This section follows a search for the pressure that brings the maximum zone-centre phonon frequency without LO shift of C (diamond) to 1343 cm⁻¹, with a tolerance of 2 cm⁻¹, based on PBEsol runs in Quantum ESPRESSO 7.5. Runs are available at 0, 4, 8 and 12 GPa and at no other settings, which means the setting in question can only be one of these.

The search begins at 4 GPa, where the result is 1321 cm⁻¹. Being too low, this value calls for a second run to settle the direction, made at 0 GPa and giving 1309 cm⁻¹. A straight line through the last two runs reaches the target at about 11.3 GPa, so the nearest available setting, 12 GPa, is taken next and gives 1343 cm⁻¹. That is close enough to 1343 cm⁻¹ to fall within the tolerance, and no further runs were needed.